Our target is a minimum direct gap of 1.845 eV for ScZnInO4 (R3m), within 0.005 eV. We vary the biaxial strain in the (11-20) plane and calculate each setting with PBE in CP2K. Before these calculations, PBEsol relaxes all crystal structures. At present the workflow accepts just the settings -1.6, -0.8, 0, +0.8 and +1.6 %.

Our first run uses +1.6 % and returns 1.721 eV.

At the outermost setting the first run gives a value that is too low. The remaining candidates all lie on one side, and the next run, with +0.8 %, gives 1.783 eV.

Drawing a straight line through the last two results, we expect the target at about 0.00 %. The closest setting we can use is 0 %, which gives 1.846 eV.

The result matches 1.845 eV within the tolerance, and the search stops after three runs.

The following table collects every run from the steps above in the order we carried them out.

| strain (%) | minimum direct gap (eV) |
|---|---|
| 1.6 | 1.721 |
| 0.8 | 1.783 |
| 0 | 1.846 |